Identification of a crystal with a target lattice parameter c among crystals of the CdI2 type

Calculations with CHGNet 0.3.0 in the chgnet package are used to search 10 crystals of the CdI2 type for one with a lattice parameter c of 5.9533 Å, within 0.0700 Å. Only one candidate is calculated at a time.

For all candidates, the mean atomic mass is known in advance. The values are as follows.

```
candidate  mean atomic mass (u)
IrRu2                    131.45
RhRu2                    101.68
PtRu2                    132.41
BaSi2                     64.50
Pt2Rh                    164.36
Al2Cu                     39.17
PdTe2                    120.54
Ti2O                      37.24
Cu2Ir                    106.44
Nb2C                      65.94
```

Earlier results for crystals of the CdI2 type show that those with a higher mean atomic mass mostly have a larger lattice parameter c. This is used to guide the choice of the next candidate. The first candidate chosen is PdTe2. Its lattice parameter c is calculated as 5.2922 Å. A value below the target calls for a crystal with a higher mean atomic mass. The choice falls on Pt2Rh (164.36 u), which yields 6.8077 Å. Drawing a straight line through the two most recent results places the target near a mean atomic mass of 139.66 u. The candidate closest to this is PtRu2 (132.41 u), which yields 6.7332 Å. Since the result exceeds the target, the next candidate should have a lower mean atomic mass. IrRu2 is chosen (131.45 u), and 6.6631 Å is obtained. On the basis of the results obtained and the rule used to guide the search, the required crystal is expected to have a mean atomic mass between 120.54 u and 131.45 u. None of the candidates not yet calculated falls within this interval. The closest value found is that of PdTe2, 5.2922 Å, and the search is therefore ended after four runs.